A series of WC calculations in SIESTA was undertaken to establish the pressure at which the density of InAgO2 (R-3m) lies within 0.060 g/cm³ of 7.255 g/cm³. Calculations can be carried out only at the following settings: 0, 5, 10 and 20 GPa.

The initial run was made at 0 GPa and produced 7.087 g/cm³.
Because pressure raises the density, a value that is too low indicates which side of the range to pursue. The run at 5 GPa was chosen on that basis and yields 7.379 g/cm³.
Although the target of 7.255 g/cm³ lies between the results of the neighbouring settings 0 GPa and 5 GPa, neither result is within the tolerance, and the search concludes here. The closest is 5 GPa, with 7.379 g/cm³. A linear estimate between the two results puts the target near 2.9 GPa.